Calculations with PBEsol in VASP 6.6.1 are used to find out which share of Hf replaced by Zr brings the longitudinal speed of sound of HfN (rock salt) to 6.05 km/s, to within 0.10 km/s. Only a fixed set of settings is available for the runs, namely 0, 25, 50, 75 and 100 %.

Starting at 25 %, the calculated value is 6.42 km/s. So far the value is too high, and one run cannot tell which way to go. The second run, at 0 %, gives 6.07 km/s. This is within the tolerance of the target, so the search ends here.